**Looking for the share of Pt replaced by Au that gives Pt (fcc) the wanted density of states near the Fermi level**

Task: tune the share of Pt replaced by Au until Pt (fcc) has a density of states near the Fermi level of 1.30 states/eV per atom, within 0.08 states/eV per atom. All runs are PBEsol in VASP. The available settings are limited to 0, 25, 50, 75 and 100 %, and the answer must be sought among these.

First run at 25 %: 1.12 states/eV per atom.

That is too low, and one run doesn't show which way to go, so we tried 0 % next. It gives 1.52 states/eV per atom. This search ends without a match. The target, 1.30 states/eV per atom, lies between the results of the neighbouring settings 0 % and 25 %, and neither is close enough. 25 % comes nearest, giving 1.12 states/eV per atom. A linear estimate puts 1.30 states/eV per atom at roughly 14 %.